# Finding the pressure that gives BP (wurtzite) a desired mean nearest-neighbour distance

The question here is at which pressure the mean nearest-neighbour distance of BP (wurtzite) reaches 1.9259 Å, within 0.0010 Å. Calculations with PET-OMat-S+D3(BJ) in UPET are used to answer it. Calculations are available only at the following settings: 0, 1.5, 3 and 6 GPa.

The search opens with a run at 0 GPa, which gives 1.9472 Å.

The value so far is too high. Since pressure usually brings the atoms closer together, the next setting to try is 3 GPa, which gives 1.9361 Å.

Drawing a straight line through the two most recent results, the target lies at roughly 5.8 GPa. At the nearest setting, 6 GPa, the result is 1.9259 Å.

That is close enough to the target of 1.9259 Å, and the search stops.